**Crystals of three elements: picking one by its formation energy**

Which of these 14 crystals of three elements has a formation energy of -1.7616 eV/atom, within 0.0900 eV/atom? We find out by running r2SCAN in VASP on one candidate at a time. We know the mean nearest-neighbour distance of every candidate from earlier calculations. The table shows them.

| candidate | mean nearest-neighbour distance (Å) |
|---|---|
| K3LiO2 (Pn-3m) | 2.6550 |
| Ge6TeSe5 (C2/m) | 2.6628 |
| NbRuSb (half-Heusler) | 2.6683 |
| Al2Cu9Ru (P-3m1) | 2.4773 |
| HfVO4 (P4/mmm) | 2.0992 |
| Sc2GaN3 (P3m1) | 2.0312 |
| MgZnO2 (P-6m2) | 2.0044 |
| Sr2CuO4 (I4/mmm) | 2.0872 |
| Zn5SeS4 (Imm2) | 2.3416 |
| Cu2AgSn3 (R-3c) | 2.6256 |
| ZrHf4N5 (I4/mmm) | 2.2512 |
| Ru2SiAs (Heusler) | 2.5927 |
| GaAuSe2 (P-3m1) | 2.7036 |
| Fe3Pd3Pt2 (P-4m2) | 2.6940 |

We lean on a trend from earlier results. In crystals of three elements, the ones with a larger mean nearest-neighbour distance mostly show a higher formation energy, and that tells us where to look.

First up is Ge6TeSe5. It comes out at -0.1133 eV/atom.

That lands too high. We choose HfVO4, which has a smaller mean nearest-neighbour distance of 2.0992 Å, and get -3.0393 eV/atom.

The linear estimate from our last two results points to a mean nearest-neighbour distance of about 2.3453 Å. We take Zn5SeS4, nearest at 2.3416 Å, and get -0.9508 eV/atom.

We take a linear estimate through the last two results: a mean nearest-neighbour distance of about 2.2475 Å. The best match left is ZrHf4N5, at 2.2512 Å, which gives -1.9858 eV/atom.

We stop the search at this point. Every result so far, read together with the search rule, points to a mean nearest-neighbour distance from 2.2512 Å to 2.3416 Å. None of the remaining candidates sits in that interval. Of everything we computed, ZrHf4N5 comes closest with -1.9858 eV/atom.